Selecting among crystals that contain caesium by density

This section looks for one among 9 crystals that contain caesium with a density of 4.502 g/cm³, within 0.070 g/cm³. Candidates are calculated one at a time with PET-OMAD-S in UPET.

The mean atomic mass is already known for all candidates. It is given in the table below.

```
candidate   structure  mean atomic mass (u)
Cs2SiF6         Fm-3m                    45
Cs6Br4O          R-3c                   103
CsK3Na4Se4      P-43m                    55
CsRbCl2         P-3m1                    72
CsLi3F4         Pm-3m                    29
CsBr        CsCl type                   106
CsAgPb2I6      P4/mmm                   142
CsRbSiI5Br       Imm2                   107
CsRbCu2S4        Amm2                    59
```

For crystals that contain caesium, a higher mean atomic mass mostly goes with a higher density. The search uses this as a guide. CsLi3F4 is the first candidate. Its density is 2.922 g/cm³. This falls short of the target. The next crystal, CsBr, has a higher mean atomic mass of 106 u. Its result is 4.643 g/cm³. On a straight line through the last two points, the target lies at a mean atomic mass of about 100 u. Cs6Br4O, with 103 u, is nearest among those left. Its result is 4.142 g/cm³. No crystal met the target. The search rule and the computed values together suggest a mean atomic mass of 103 u to 106 u. Every untried candidate lies outside this range. In total, three runs were made. The closest result was 4.643 g/cm³, obtained for CsBr.